# Computational search for a given band gap in crystals that contain silicon

HSEsol calculations in VASP are used to identify, among 11 crystals that contain silicon, a crystal whose band gap equals 7.72 eV within 0.20 eV. One candidate is calculated at a time. Prior to these calculations, all structures were relaxed with r2SCAN. Known values of the mean atomic mass are given for all candidates in the following table.

| candidate | mean atomic mass (u) |
|---|---|
| ZnSiO3 (R-3) | 28 |
| HfIn4Si2GeO14 (Cm) | 45 |
| Si7Pb (Pm) | 50 |
| SiSnAs2 (I-42d) | 74 |
| V2Si2O7 (Fd-3m) | 25 |
| Si3Ge2C (Cmc2_1) | 40 |
| ZrTi3Si3Ge (Pm) | 49 |
| Si5Sn3 (Cmm2) | 62 |
| SiO2 (rutile) | 20 |
| Cu2HgSiTe4 (I-42m) | 108 |
| PdRuSi2 (P2_1) | 66 |

Candidates are selected on the basis that, for crystals that contain silicon, earlier results mostly link a higher mean atomic mass with a smaller band gap. ZnSiO3 is calculated first and gives 5.86 eV. As the result is too low, SiO2 is calculated next, its mean atomic mass of 20 u being lower. It yields 7.62 eV. This result is within the tolerance, so this crystal was identified as the one sought.